For CrWO6 (P4/mmm), the biaxial strain in the (001) plane is varied until the volume per atom is within 0.03 Å³ of 12.71 Å³. The runs use PBE in Quantum ESPRESSO 7.5. The available settings are limited to -3, -2, -1 and 0 %.

The initial run is at 0 %. It gives 12.92 Å³. The last result is too high. Given that stretching a crystal usually gives it more volume, the search moves to -1 %. This setting yields 12.69 Å³. The value falls inside the tolerance, which ends the search. Interpolated between the runs, the setting for exactly 12.71 Å³ is about -0.91 %.